We are looking for a crystal with an effective hole mass of 0.85 mₑ, within 0.05 mₑ, among 11 crystals of space group Cmc2_1. The effective hole mass of each candidate is calculated with rev-vdW-DF2 in VASP, one by one.

We can start from earlier results, which give the following values of minimum direct gap for the candidates.

```
candidate   minimum direct gap (eV)
Ge4TeSe3                        0.7
SiP                             1.3
GeO                             2.3
Sn2SbS2Cl3                      1.0
Sn2SbS2I3                       0.7
HCl                             5.6
SnO                             1.7
CdSnO2                          1.3
ClF3                            2.7
IF3                             1.8
HBr                             4.4
```

Previous results give us a rule of thumb for crystals of space group Cmc2_1. When their minimum direct gap is larger, their effective hole mass is mostly larger too, and this guides the choice.

First up is SiP, and its effective hole mass is 0.71 mₑ.

The result is below the target, so we turn to a crystal with a larger minimum direct gap, namely SnO (1.7 eV), which gives 0.88 mₑ.

That settles it: this crystal is the one we were after.